For TaCu3Se4 (P-43m), I look for the share of Se replaced by S at which the maximum zone-centre vibration frequency comes to 414.7 cm⁻¹, within 2.0 cm⁻¹, using r2SCAN in the unnamed plane-wave code. Keep in mind that the setup allows 0, 25, 50, 75 and 100 % and nothing else.

I start at 50 % and get 410.6 cm⁻¹. Too low so far, and one point does not show which way to move. A second run at 75 % gives 416.0 cm⁻¹. That is within the tolerance, and the search stops here.